To find the strain along [001] under uniaxial stress at which the uniaxial stress of Sc2Al2InN5 (I4/mmm) comes to -6.26 GPa (within 0.60 GPa), I ran PBEsol calculations in VASP. Runs were only possible at -2, -1, +1 and +2 %, so the answer is limited to those points.

At -1 %, the first calculation comes out at -3.06 GPa.
Here the physics helps: more stretching needs more tensile stress. With the current value too high, the search moves to -2 %, giving -6.52 GPa.
This one is within tolerance: -6.52 GPa at -2 %. That makes two runs in all.